Finding a wanted net spin moment per atom among elemental crystals

We search 13 elemental crystals for a net spin moment per atom of 7.9 μB within 0.3 μB, computing one candidate at a time with PBE in VASP.

Earlier calculations give the mean nearest-neighbour distance for every candidate. We collect these values in the following table.

| candidate | mean nearest-neighbour distance (Å) |
|---|---|
| Co (Fmmm) | 2.39 |
| Mn (Fmmm) | 2.43 |
| Mn (I4/mmm) | 2.51 |
| Gd (hcp) | 3.59 |
| Ho (hcp) | 3.63 |
| Sm (hcp) | 3.77 |
| Tm (hcp) | 3.64 |
| Nd (bcc) | 3.46 |
| Co (Fd-3m) | 2.43 |
| Gd (bcc) | 3.50 |
| Fe (Fd-3m) | 2.47 |
| Ir (bcc) | 2.70 |
| Ni (I4/mmm) | 2.48 |

For elemental crystals, previous calculations show that mean nearest-neighbour distance and net spin moment per atom mostly rise together. A larger mean nearest-neighbour distance thus points to a larger net spin moment per atom, and we choose accordingly. You start with Fe, which gives 2.3 μB. Since the value falls short of the target, Gd (hcp) comes next, with a larger mean nearest-neighbour distance of 3.59 Å. It gives 7.7 μB. That matches the target of 7.9 μB, and the search ends after two runs.